Lattice parameter a of BP (zinc blende) as a function of pressure

Question: at which pressure does the lattice parameter a of BP (zinc blende) reach 4.463 Å, within 0.008 Å? Calculations with PBEsol in Quantum ESPRESSO 7.5 answer it. Runs can be made only at 0, 5, 10 and 20 GPa. Settings in between cannot be run.

Start at 0 GPa. Result: 4.520 Å. Because pressure usually shortens the lattice parameters and the current value is too high, the next setting to try is 5 GPa. This yields 4.479 Å. The last step went the right way but not far enough. The next run is at 10 GPa, further on. It gives 4.441 Å. No setting reaches 4.463 Å within the tolerance. The two neighbouring settings 5 GPa and 10 GPa give results on either side of it. Of these, 5 GPa is closer, with 4.479 Å. Drawing a straight line between the results gives roughly 7.1 GPa.